The biaxial strain in the (001) plane at which Si2GeC (Pmn2_1) reaches a target density

The question here is which biaxial strain in the (001) plane sets the density of Si2GeC (Pmn2_1) to 3.987 g/cm³, within 0.005 g/cm³, and we answer it with PBEsol calculations in GPAW 26.7.0. The available settings are -0.75, 0, +0.75 and +1.5 %, and no others.

A first calculation at 0 % gives 3.957 g/cm³. So far the result is too low, and stretching a crystal usually lowers its density. The search therefore continues with -0.75 % and obtains 3.990 g/cm³.

This is close enough to the target of 3.987 g/cm³, which ends the search after two runs. Between the runs, the value of exactly 3.987 g/cm³ corresponds to about -0.682 %.